Among 8 crystals that contain cadmium, which one reaches a formation energy of -0.450 eV/atom within 0.040 eV/atom? The formation energy is calculated for a single candidate at a time, using LDA in GPAW.

The table below lists the known mean atomic mass of each candidate.

<table>
<tr><th>candidate</th><th>structure</th><th>mean atomic mass (u)</th></tr>
<tr><td>Mg3Cd5S8</td><td>Pm</td><td>55.7</td></tr>
<tr><td>Zn5CdHg2Se8</td><td>Pm</td><td>92.0</td></tr>
<tr><td>InCdAg</td><td>Fmmm</td><td>111.7</td></tr>
<tr><td>Cd6Mo</td><td>Fm-3m</td><td>110.1</td></tr>
<tr><td>Cd4PbSe5</td><td>Imm2</td><td>105.2</td></tr>
<tr><td>RbLuCd6</td><td>C2/m</td><td>116.9</td></tr>
<tr><td>Zn2Cd2SeS3</td><td>P3m1</td><td>66.3</td></tr>
<tr><td>Mg2ZnCd3O6</td><td>Cm</td><td>45.6</td></tr>
</table>

Earlier results for crystals that contain cadmium show that those with a higher mean atomic mass mostly have a higher formation energy, and we use this to guide the choice.

RbLuCd6 goes first, with a formation energy of 0.050 eV/atom. The result is above the target, so we pick a crystal with a lower mean atomic mass. Cd4PbSe5, at 105.2 u, gives -0.462 eV/atom. This is the crystal we were looking for, and the search ends here.